Among crystals that contain copper, one with the right minimum direct gap

Which of 11 crystals that contain copper has a minimum direct gap of 1.1 eV, within 0.1 eV? To find out, the minimum direct gap is calculated with PBEsol in GPAW, one candidate at a time. The atomic positions and cell shapes were taken from PBE relaxations done beforehand. The mean atomic masses of all candidates are known from the start:

```
candidate           mean atomic mass (u)
CuRhO2 (R-3m)                      49.61
AlGaCu2O4 (C2/m)                   35.97
AlInCu2Se4 (P-3m1)                 73.10
AlGa3Cu4O8 (P-3m1)                 38.65
AlCuO2 (R-3m)                      30.63
AlGaCu2S4 (I-4)                    44.00
Cu2O (Pn-3m)                       47.70
GaCu2BS4 (I-4)                     41.98
LiCuO (I4/mmm)                     28.83
ScZn2CuSe4 (I-42m)                 69.39
AlCo4CuSe8 (F-43m)                 68.43
```

Within crystals that contain copper, earlier results link a higher mean atomic mass to a smaller minimum direct gap in most cases. That link steers the choice.

First up is GaCu2BS4, which gives 1.6 eV. Since the result is too high, the search turns to CuRhO2, whose mean atomic mass is higher at 49.61 u. Its result is 0.9 eV. A linear estimate from the last two results points to a mean atomic mass near 47.43 u. The closest remaining candidate is Cu2O, with 47.70 u, and its result is 0.4 eV. With Cu2O, the result drifts away from the target instead of toward it, so factors besides mean atomic mass play a part. The search moves on. Since the result is too low, the search turns to AlGaCu2S4, whose mean atomic mass is lower at 44.00 u. Its result is 1.1 eV. That matches the target of 1.1 eV within the tolerance, so the search ends with this crystal.